This search determined the share of In replaced by Al at which the lattice parameter b of GaInAs2 (P-4m2) equalled 5.7922 Å within 0.0090 Å, using PBEsol in the unnamed plane-wave code. Calculations could be carried out only at 0, 33.3, 66.7 and 100 %.

Starting at 0 %, the calculation returned 5.8594 Å. The value from the first run was too high, and that run had already used a setting at the limit of the range. This left settings on one side only. The run with 66.7 % gave 5.7319 Å. The straight line through the two most recent results crossed the target near 35 %. At 33.3 %, the nearest available setting, the result was 5.7955 Å. The target of 5.7922 Å was thereby met within the tolerance, and the search ended after three runs.